This search looks for a band gap of 3.46 eV, within 0.07 eV, among 12 crystals of space group P-3m1. Each candidate is calculated in turn with LDA in Elk. Before computing these properties, we relaxed each structure with r2SCAN+rVV10. The mean atomic mass is already known for every candidate, as listed below.

| candidate | mean atomic mass (u) |
|---|---|
| Ga2Pb2Te5 | 132.43 |
| Ge2Sb2Te5 | 114.09 |
| GeSnTe4 | 116.96 |
| Ge2As2Te5 | 103.68 |
| Lu2Ge2O5 | 63.91 |
| NiPtO4 | 52.96 |
| GeH | 36.82 |
| SiH | 14.55 |
| GeSnSe4 | 84.54 |
| HC | 6.51 |
| Ga2Ge2Te5 | 102.52 |
| Sc2Ge2O5 | 35.02 |

Previous results on crystals of space group P-3m1 indicate that the band gap is mostly smaller where the mean atomic mass is higher. The search relies on this trend.

We start with Sc2Ge2O5, which gives 0.97 eV.

The value lies below the target, so we move to a lower mean atomic mass. HC has 6.51 u and gives 3.45 eV.

With this result inside the tolerance, the search identifies this crystal and stops.